Among 12 crystals that contain germanium we look for a crystal whose net spin moment per atom is 1.404 μB to within 0.040 μB. Each candidate is calculated separately with WC, using GPAW.

Earlier calculations give the following values of mean nearest-neighbour distance for the candidates.

| candidate | structure | mean nearest-neighbour distance (Å) |
|---|---|---|
| LaCrGe3 | P6_3/mmc | 2.5971 |
| Fe4Co2SiGe | P-4m2 | 2.4203 |
| YCrGe3 | P6_3/mmc | 2.5595 |
| CoGe | CsCl type | 2.5052 |
| Fe6SiGeB | P-6 | 2.2502 |
| Mn2AlCo4Ge | P4/mmm | 2.4476 |
| Fe3Ge | Cu3Au type | 2.5467 |
| Mn3Ge | Cu3Au type | 2.5520 |
| MnCo2Ge | Heusler | 2.4584 |
| Fe6SiGeSn | P-6 | 2.3891 |
| Fe2CoGe | F-43m | 2.4500 |
| Fe6Ge2B | P-62m | 2.2584 |

For crystals that contain germanium, earlier results suggest that a larger mean nearest-neighbour distance usually comes with a smaller net spin moment per atom, so the choice follows that trend. The first candidate is Fe2CoGe. Its net spin moment per atom comes out as 1.257 μB. A candidate with a smaller mean nearest-neighbour distance should bring the value up. The next one is Fe4Co2SiGe, whose mean nearest-neighbour distance is 2.4203 Å, and it gives 1.239 μB. The result for Fe4Co2SiGe moved away from the target, contrary to the rule of thumb. The mean nearest-neighbour distance is therefore not all that determines the result. The search continues. Since the value falls short of the target, we turn to a crystal with a smaller mean nearest-neighbour distance, Fe6SiGeSn (2.3891 Å). Its result is 1.368 μB. This matches the target of 1.404 μB within the tolerance. The crystal sought has been found.